This section describes a search for the pressure at which the calculated mean nearest-neighbour distance of SiO2 (C2) equals 1.6203 Å within 0.0008 Å. All runs used PBE as implemented in VASP 6.6.1. Runs are available at 0, 2.5, 5 and 10 GPa and at no other settings.

Starting at 0 GPa, we obtain 1.6274 Å.

The value obtained so far is too high. Since pressure usually brings the atoms closer together, the next run was made at 5 GPa, which gives 1.6153 Å.

A straight line through the last two runs reaches the target at about 2.9 GPa. The nearest available setting is 2.5 GPa, which gives 1.6208 Å.

This meets the target within the tolerance, and the search is therefore complete.